## Searching among crystals of space group I-42m that contain phosphorus for a given elastic constant C33

The task was to find which of 12 crystals of space group I-42m that contain phosphorus had an elastic constant C33 of 78.70 GPa, within 5.00 GPa. The elastic constant C33 was calculated with MACE-MPA-0 in MACE for one candidate at a time.

The following table gives the formation energy of the candidates, which had been calculated earlier.

| candidate | formation energy (eV/atom) |
|---|---|
| In4SbP3 | -0.182 |
| Re3P | -0.091 |
| Cu2PS4 | -0.260 |
| KNa2PS4 | -0.934 |
| NiP4C3 | 0.348 |
| In4SbAsP2 | -0.185 |
| NiSn3P4 | -0.120 |
| Cu3PTe4 | -0.036 |
| KLi2PS4 | -0.977 |
| In2CdGeP4 | -0.162 |
| KAg2PS4 | -0.491 |
| Al4As3P | -0.523 |

Since earlier results for crystals of space group I-42m that contain phosphorus mostly paired a higher formation energy with a higher elastic constant C33, this was used to decide which candidate to try.

The search began with In4SbAsP2. Its elastic constant C33 came out as 69.92 GPa. This was too low, so a crystal with a higher formation energy was chosen next: In2CdGeP4, whose formation energy was -0.162 eV/atom. It gave 87.38 GPa. The value was too high. The next candidate therefore had a lower formation energy: In4SbP3, with -0.182 eV/atom, which gave 78.89 GPa. The result was within the tolerance, so this crystal was the one looked for.